The c-axis phonon-limited resistivity at 300 K across crystals of space group R32 and the search for a chosen value

The aim is to identify, among 13 crystals of space group R32, one with a c-axis phonon-limited resistivity at 300 K of 6.11 μΩ cm within 0.50 μΩ cm, and to this end the candidates are calculated one at a time with PBEsol in the unnamed plane-wave code. Previous calculations supply the Drude plasma energy of all candidates considered here, which are listed in the following table.

```
candidate  Drude plasma energy (eV)
Al5Mo                         4.082
TaAl5                         3.839
PtRu5                         5.884
InCu5                         7.888
VW2N3                         6.322
AgAu5                         8.051
InAu5                         7.503
InAg5                         7.402
IrRu5                         7.979
Al5W                          4.306
RhRu5                         7.212
VMo2N3                        6.101
InPd5                         4.700
```

Earlier results for crystals of space group R32 show that those with a higher Drude plasma energy mostly have a lower c-axis phonon-limited resistivity at 300 K, and this trend guides the choice of candidates. The first candidate is VW2N3, and its c-axis phonon-limited resistivity at 300 K is calculated to be 12.12 μΩ cm. Because the value exceeds the target, IrRu5 is tried next, since its Drude plasma energy of 7.979 eV is higher. It returns 6.11 μΩ cm. The search therefore ends with this crystal, which matches the target of 6.11 μΩ cm after two runs.